## Searching over the biaxial strain in the (0001) plane for a target minimum direct gap in HfSn3Se6S2 (P3m1)

The task is to find the biaxial strain in the (0001) plane at which HfSn3Se6S2 (P3m1) has a minimum direct gap of 0.962 eV, within 0.004 eV. The calculations are carried out with PBE+D3(BJ) in GPAW. Calculations are possible at -0.8, 0, +0.8 and +1.6 %, but not at any setting in between.

Starting at 0 %, we obtain 0.908 eV. This is too low. With only one run it is not clear which way to go, so a second run is made at +1.6 %. It gives 0.960 eV. The target of 0.962 eV is met within the tolerance, and the search ends here.